The biaxial strain in the (001) plane at which the in-plane stress of Zr2Al (I4/mcm) reaches −0.589 GPa, within 0.100 GPa, was determined by calculations with PBEsol in GPAW. The answer has to be looked for among -1, -0.5, +0.5 and +1 %, since runs are possible at these settings only.

First, a run at −1 % was made, giving −1.331 GPa.

So far the value is too low. The next setting, −0.5 %, was picked on the side indicated by the fact that more stretching needs more tensile stress, and it gave −0.625 GPa.

This agrees with the target of −0.589 GPa within the tolerance. In total, two runs were made.